We look for a crystal with an electron affinity of 3.21 eV, allowing 0.09 eV. There are 8 candidates, all films with (11-20) faces. The calculations use HSEsol in VASP, one candidate at a time. All structures had been relaxed with LDA first. That is a different method from the one used here.

Earlier calculations give the band gap of each candidate. The table lists them.

| candidate | crystal structure | film | band gap (eV) |
|---|---|---|---|
| Cd2TeSe(11-20) | P3m1 | 4.4 Å | 3.0 |
| Al2InSb3(11-20) | P3m1 | 6.6 Å | 0.5 |
| ScAlCu2O4(11-20) | P-3m1 | 7.5 Å | 3.0 |
| AlIn2Sb3(11-20) | P3m1 | 4.5 Å | 1.8 |
| ScAlN2(11-20) | R3m | 9.7 Å | 3.1 |
| MgSnSeS(11-20) | R3m | 7.8 Å | 1.9 |
| CdHgSeS(11-20) | R3m | 8.4 Å | 1.9 |
| TlBiTeSe(11-20) | R3m | 8.7 Å | 1.2 |

Earlier results for films with (11-20) faces help here. In these, the electron affinity is mostly smaller when the band gap is larger.

We begin with AlIn2Sb3(11-20) and get 3.57 eV. Above the target. The next candidate, MgSnSeS(11-20), has a larger band gap of 1.9 eV. It gives 3.20 eV. So this is the crystal we wanted. It meets 3.21 eV.